Aim: find the strain along [001] under uniaxial stress at which the uniaxial stress of TiV2WO8 (P2/m) reaches 1.812 GPa, within 0.400 GPa. Calculations with MACE-MPA-0 in MACE answer this. The choice of setting is limited to -3, -1.5, +1.5 and +3 %.

Start at -3 %. The run gives -3.531 GPa. The value is too low. We know that more stretching needs more tensile stress. So we move to -1.5 %. The result is -1.798 GPa. From the last two runs, a straight line puts the target at about +1.6 %. At +1.5 %, the closest setting, the run gives 1.896 GPa. The run at +1.5 % gives 1.896 GPa. This meets the target of 1.812 GPa. Total: three runs.